Among 10 crystals of space group Pna2_1, I looked for one with a minimum direct gap of 2.22 eV to within 0.10 eV, running PBE in GPAW 26.7.0 on one candidate after the other.

Earlier calculations give the mean nearest-neighbour distance for every candidate, listed below.

```
candidate  mean nearest-neighbour distance (Å)
CdSb2                                     2.83
LiP5                                      2.27
InAlN2                                    1.97
BeSiN2                                    1.76
ZnGeP2                                    2.36
NaAlO2                                    1.92
ScAlN2                                    1.95
MgSiN2                                    1.84
ZnSiN2                                    1.83
SnO2                                      1.96
```

Among crystals of space group Pna2_1, a larger mean nearest-neighbour distance has mostly gone with a smaller minimum direct gap in earlier results, so the next candidate is chosen accordingly. I started with ScAlN2 and got a minimum direct gap of 3.10 eV. The last result lies above the target. Going to a larger mean nearest-neighbour distance, the choice is InAlN2 with 1.97 Å, giving 1.52 eV. The last result lies below the target. Going to a smaller mean nearest-neighbour distance, the choice is SnO2 with 1.96 Å, giving 2.27 eV. That matches the target within the tolerance, so the search stops with this crystal.